Adjustment of strain along [010] under uniaxial stress to reach a specified volume per atom for Lu2ScAlO6 (C2/m)

This search addresses the strain along [010] under uniaxial stress at which Lu2ScAlO6 (C2/m) attains a volume per atom of 10.818 Å³ (tolerance 0.020 Å³), using the unnamed code at the PBEsol level. Only the settings -3, -1.5, 0, +1.5 and +3 % were accessible to the calculations.

At +1.5 %, a value of 11.071 Å³ is obtained. −1.5 % was tried next, because the value so far was too high and stretching a crystal usually gives it more volume. It gave 10.896 Å³. The target is estimated at roughly −2.8 % by a straight line through the last two points. The calculation is performed at the nearest available setting, −3 %, giving 10.812 Å³. The result falls within the tolerance, and the search was terminated at this point.